# Formation energy across crystals of space group Pmm2 that contain platinum

Goal: find, among 11 crystals of space group Pmm2 that contain platinum, a crystal whose formation energy is -0.1364 eV/atom within 0.0050 eV/atom. Calculations use PBE in VASP, one candidate at a time. Earlier calculations already give the volume per atom of every candidate, listed below.

| candidate | volume per atom (Å³) |
|---|---|
| MnCoNi3Pt3 | 13.20 |
| Al2Cd3Pt3 | 18.36 |
| Fe3NiPdPt | 13.12 |
| Cd3Pt3Sn2 | 21.59 |
| MnCoNi4Pt2 | 12.52 |
| Cd3Pt3SnSb | 21.81 |
| PtRu11 | 13.90 |
| FeCo3Pt3Mo | 13.42 |
| FeCoNi3Pt3 | 13.02 |
| In2Cd3Pt3 | 18.94 |
| Ga2Cd3Pt3 | 18.67 |

Guiding the choice: in earlier results for crystals of space group Pmm2 that contain platinum, those with a larger volume per atom mostly had a lower formation energy.

Starting with Cd3Pt3Sn2, the result is -0.1640 eV/atom. Too low. Next is In2Cd3Pt3, which has a smaller volume per atom (18.94 Å³), giving -0.1725 eV/atom. So the rule of thumb fails for In2Cd3Pt3, whose result moved away from the target. Other factors besides volume per atom are at work, and the search continues. With the value too low, Al2Cd3Pt3 comes next for its smaller volume per atom of 18.36 Å³, and it gives -0.3646 eV/atom. Al2Cd3Pt3 moves the value away from the target, contrary to the rule of thumb. The volume per atom alone does not decide the outcome, so the search continues. With the value too low, MnCoNi4Pt2 comes next for its smaller volume per atom of 12.52 Å³, and it gives -0.1345 eV/atom. This is the crystal we were looking for, so the search stops here.